Strain normal to the plane of MnGe (P2_13) as a function of biaxial strain in the (001) plane

Goal of this search: a strain normal to the plane of 0.8 % for MnGe (P2_13), with a tolerance of 0.1 %. The setting varied is biaxial strain in the (001) plane. Calculations use MACE-MPA-0 in MACE 0.3.16. Each run must use one of the listed settings. These are -1.5, -0.75, +0.75 and +1.5 %.

First try: +0.75 %. This gives -0.4 %. Here the result is too low. It is known that a crystal that is stretched in a plane usually gets thinner across it. Following this, we try -0.75 %. It yields 0.4 %. Next comes a linear estimate. The last two runs point to about -1.50 %. At -1.5 %, the closest setting, the result is 0.8 %. It meets the tolerance. In total the search took three runs.